### AlH3 (Fd-3m): mean nearest-neighbour distance against share of Al replaced by Ga

Target: mean nearest-neighbour distance of AlH3 (Fd-3m) at 1.7100 Å ± 0.0020 Å. Variable: share of Al replaced by Ga. Method r2SCAN, program GPAW. Runs are available only at 0, 25, 50, 75 and 100 %.

The first calculation, at 100 %, gives 1.7490 Å. Result of the first run is above the target. That run already sat at the limit of the range, so the search can only move one way. 75 % gives 1.7369 Å. From a linear fit to the last two runs, target near 19 %. Closest setting 25 % gives 1.7175 Å. A line through the last two results gives about 6 %. Nearest setting is 0 %, result 1.7101 Å. The result is close enough to 1.7100 Å. Search ends.